We want to know at what pressure the lattice parameter c of ZrHf2O6 (P-3m1) comes to 8.70 Å, give or take 0.01 Å. To find out, we run PBEsol in VASP. The settings we are able to run are 0, 2.5, 5 and 10 GPa, and no others.

We start at 0 GPa and get 8.72 Å. We know that pressure usually shortens the lattice parameters. With the current value too high, that points towards 5 GPa, and the run there gives 8.67 Å.

A linear estimate from the last two runs points to about 2.0 GPa. We take 2.5 GPa, the closest available setting, and get 8.70 Å. This value is close enough to the target, and we stop after three runs.